Finding the biaxial strain in the (110) plane that gives FeCo (CsCl type) its target volume per atom

This part of the work searches over biaxial strain in the (110) plane for FeCo (CsCl type) until its volume per atom matches 11.582 Å³ to within 0.030 Å³, using EAM calculations in LAMMPS 22 Jul 2025. The available settings are 0, +1.5, +3 and +4.5 %, and nothing in between can be run.

The first run, at 0 %, gives 11.376 Å³. So far the result is too low. Since stretching a crystal usually gives it more volume, we moved to +3 % next, and that gave 11.795 Å³. A linear estimate from the last two runs points to about +1.5 %. The nearest available setting is +1.5 %, and it gives 11.587 Å³. This meets the target of 11.582 Å³ within the tolerance, and the search is finished.

Below is the complete list of runs, kept in the order they were made.

| strain (%) | volume per atom (Å³) |
|---|---|
| 0 | 11.376 |
| 3 | 11.795 |
| 1.5 | 11.587 |